We want to find, among 9 crystals of space group P4/mmm, one whose minimum direct gap is 4.252 eV to within 0.100 eV. Each candidate is calculated in turn with HSEsol in the unnamed code. The geometries used here come from an earlier relaxation with PBEsol.

The following table gives the known mean atomic mass for every candidate.

```
candidate,mean atomic mass (u)
Ca2ZrTiO6,31.52
ZrTiPb2O6,64.95
BaCaZr2O6,45.59
Sr2HfTiO6,49.76
CaPb3Se2S2,110.47
ScGaN2,35.67
MgZn3O4,35.56
La2LuAlO6,57.58
Ba2NbInO6,57.84
```

Earlier results help here. Among crystals of space group P4/mmm, those whose mean atomic mass is higher mostly have a minimum direct gap that is smaller, and this guides the choice. For La2LuAlO6, the first candidate, the result is 2.931 eV. That falls short, so a crystal with a lower mean atomic mass is next. For MgZn3O4, with a mean atomic mass of 35.56 u, we find 4.232 eV. That settles the search: this crystal is the one that was looked for.